### A target Debye temperature among crystals of space group C2/m

One candidate at a time, the Debye temperature of 12 crystals of space group C2/m is calculated with MACE-MPA-0 in MACE until one comes to 524 K within 20 K.

Earlier calculations supply the mean nearest-neighbour distance for the candidates, tabulated here.

\begin{tabular}{lr}
\hline
candidate & mean nearest-neighbour distance (Å) \\
\hline
Mo6C5 & 2.04 \\
HfCu2Se3 & 2.46 \\
Mg4HfTiO8 & 2.01 \\
Ni2Cu3 & 2.50 \\
Ge3Sn2Te5 & 3.04 \\
Ti2NbAl9 & 2.66 \\
Pb6SeS5 & 3.00 \\
Y3Sc2GaN6 & 2.28 \\
Sr2ZrSnO6 & 2.18 \\
Zr2Si3GeN8 & 1.89 \\
LaMg2TaO6 & 2.02 \\
Al4GeO8 & 1.81 \\
\hline
\end{tabular}

The choice is guided by earlier results for crystals of space group C2/m: where the mean nearest-neighbour distance is larger, the Debye temperature is mostly lower.

First comes Ge3Sn2Te5. Its Debye temperature is 217 K. The result falls short, so a smaller mean nearest-neighbour distance is tried: Ni2Cu3, at 2.50 Å, gives 389 K. The straight line through the two latest results meets the target at a mean nearest-neighbour distance near 2.08 Å. The next candidate, Mo6C5 (2.04 Å), returns 525 K. That matches the target of 524 K within the tolerance, so this is the crystal looked for, found after three runs.